## Which biaxial strain in the (11-20) plane gives InTlP2 (R3m) the wanted density

This entry records a search over biaxial strain in the (11-20) plane for InTlP2 (R3m). The target is a density of 5.675 g/cm³, within 0.020 g/cm³, and each run is a PBE calculation in the unnamed code. The available runs cover -2, -1, 0, +1 and +2 % and nothing in between.

At 0 % the result is 5.757 g/cm³. With the value too high, I used what is known from physics: stretching a crystal usually lowers its density. That pointed me to +1 %, and the run gave 5.679 g/cm³. This lies close enough to the target of 5.675 g/cm³, and I stopped after two runs.